At which share of Pd replaced by Pt does the density of Pd (fcc) reach 14.13 g/cm³, within 0.50 g/cm³? Calculations with r2SCAN in VASP 6.6.1 answer this. Runs can only be done at 0, 25, 50, 75 and 100 %. Nothing in between is available.

A first run at 0 % gives a value of 11.81 g/cm³. Run 1 was at an end of the available range. The value was too low. The search continues on the one remaining side. Setting 50 % gives 16.58 g/cm³. A straight line through the last two runs reaches the target at about 24 %. The nearest available setting is 25 %, which gives 14.22 g/cm³. This meets the target: at 25 %, the value is 14.22 g/cm³.

All runs from this section appear below in the order of calculation.

```
share replaced (%),density (g/cm³)
0,11.81
50,16.58
25,14.22
```